The biaxial strain in the (110) plane at which the in-plane stress of MoSi2 (I4/mmm) attains 8.757 GPa, to within 1.000 GPa, is to be determined. For this purpose, calculations are carried out with PBE using VASP 6.6.1. The settings open to calculation are restricted to -2, -1, +1 and +2 %.

A value of 4.981 GPa results from the first run, at +1 %. The value obtained so far is too low. Since more stretching needs more tensile stress, the next run is made at +2 %, which gives 9.393 GPa. The deviation from the target of 8.757 GPa is within the tolerance, so the search stops here, after two runs in all.